# Finding the biaxial strain in the (001) plane that gives Au2C2SN2O (Pm) a target band gap

The band gap of Au2C2SN2O (Pm) depends on the biaxial strain in the (001) plane, and the task is to find the setting at which it equals 2.99 eV within 0.01 eV. All calculations use HSE06+D3 in VASP. For this question, the available settings are 0, +1, +2 and +3 %. Runs at any setting in between cannot be made.

Starting at 0 %, the calculation returns 2.96 eV.

The search began at one of the two extreme settings, and the value obtained there was too low. This leaves only the settings on a single side as options, and +2 % was run next. It gave 3.02 eV.

A linear estimate from the last two points puts the target at roughly +1.0 %. The next run is therefore made at +1 %, the nearest available setting, and gives 2.99 eV.

This is close enough to the target to end the search, which took three runs in total.